This section describes a search among 11 crystals of four elements for a volume per atom of 26.374 Å³, allowing 0.500 Å³. Candidates are calculated one at a time with rev-vdW-DF2 in CP2K. The table below gives the mean atomic mass of each candidate, which is known beforehand.

```
candidate	mean atomic mass (u)
HfSnSe2S2 (Pm)	86.5
Ag2PbAsI (P3m1)	125.0
ZnSnTeSe (P-6m2)	97.7
BaAlSiH (P3m1)	48.4
LiCSN (R3m)	16.3
TiWMoSi6 (Fmm2)	55.1
ZrHf2TiCl16 (P1)	53.2
BaCdAsF (P4/nmm)	85.9
TiSnTeSe3 (P2_1/m)	88.5
GaBiTeSe2 (R3m)	112.8
NbSi5Ge3C3 (P3m1)	40.6
```

Earlier results for crystals of four elements show that those with a higher mean atomic mass mostly have a larger volume per atom. We use this to guide the choice among the candidates.

Starting with LiCSN, we obtain a volume per atom of 20.091 Å³. Since the value is too low, we choose BaAlSiH, which has a higher mean atomic mass of 48.4 u. The calculation yields 21.031 Å³. Too low. Following the rule of thumb, we move to a higher mean atomic mass and calculate HfSnSe2S2 (86.5 u), which gives 24.797 Å³. The linear estimate from the last two results is a mean atomic mass of about 102.5 u. Among the remaining crystals, ZnSnTeSe, with 97.7 u, is nearest, and its value is 34.765 Å³. A linear estimate based on the last two points places the target at a mean atomic mass of roughly 88.3 u. We therefore calculate TiSnTeSe3, whose mean atomic mass of 88.5 u is closest, and obtain 26.357 Å³. With this value inside the tolerance, the search is complete after five runs, and this crystal is the one sought.